Finding the pressure for a target band gap in HfSnO4 (P4/mmm)

For HfSnO4 (P4/mmm), the band gap depends on the pressure. This search finds the pressure that gives a band gap of 0.904 eV, within 0.006 eV. The calculations are done with PBEsol in Elk. r2SCAN was used for an earlier relaxation of the crystal structures. Calculations are restricted to the settings 0, 4, 8 and 12 GPa.

A first calculation is made at 0 GPa. It returns 0.783 eV. With 4 GPa, the second run gives 0.867 eV. It is chosen because the first run, made at the end of the range, gave a value that is too low. Only one side of the range was left to search. More change in the same direction is needed. The next run uses 8 GPa. It yields 0.902 eV. The result is close enough to the target. The search finishes after three runs.